## Matching a target band gap within a set of crystals that contain nitrogen

Out of 11 crystals that contain nitrogen, which one has a band gap of 1.51 eV, to within 0.20 eV? I calculated the candidates one by one with r2SCAN+D3(BJ)-ATM in the unnamed plane-wave code. Before these calculations, the structures had been relaxed with a different method, PBEsol.

The mean atomic mass is already known for every candidate, as listed below.

```
candidate   structure  mean atomic mass (u)
TaAlN2           P3m1                  59.0
Al2GaN3        Cmc2_1                  27.6
ZrHf2Sn3N8         P1                  65.5
Sc2AlInN4          Cm                  36.0
TaInN2           P3m1                  80.9
Ti2N         I4_1/amd                  36.6
TaSiN2           P3m1                  59.3
Zr3CN             R3m                  59.9
YScGaInN4         R3m                  46.8
HfTa2Nb2N5       I4mm                  79.6
AlAsN2O            Cc                  29.2
```

In crystals that contain nitrogen, the mean atomic mass and band gap have tended to move in opposite directions in earlier results: a higher mean atomic mass mostly means a smaller band gap. That guides the search.

1. Starting with TaInN2, the calculated band gap is 0.27 eV.
2. That is too low, so the next candidate should have a lower mean atomic mass: ZrHf2Sn3N8, with 65.5 u. It gives 1.54 eV.

So this is the one, and the search ends after two runs.